# Which of the crystals of two elements has the band gap I need

Among 8 crystals of two elements, I wanted one with a band gap of 1.30 eV, to within 0.05 eV. The band gap was calculated with WC in ABINIT for one candidate at a time. Known mean atomic mass of the candidates:

```
candidate,mean atomic mass (u)
SiC (zinc blende),20.05
GaAs (wurtzite),72.32
CdSe (wurtzite),95.69
GaSb (zinc blende),95.74
WO3 (ReO3 type),57.96
TaC (rock salt),96.48
KBr (rock salt),59.50
InTe (rock salt),121.21
```

Among crystals of two elements, a higher mean atomic mass has mostly gone with a smaller band gap in earlier results, so I let that guide which candidate to try.

1. The search starts at TaC, whose band gap is 0.00 eV.
2. Too low. I moved to GaAs, whose mean atomic mass is lower at 72.32 u, and got 0.36 eV.
3. To bring the value up I chose WO3, with a lower mean atomic mass (57.96 u). It gives 0.62 eV.
4. Linear estimate: mean atomic mass of about 20.40 u. Nearest candidate left: SiC (20.05 u), result 1.28 eV.

This crystal is the match, and the search is finished after four runs.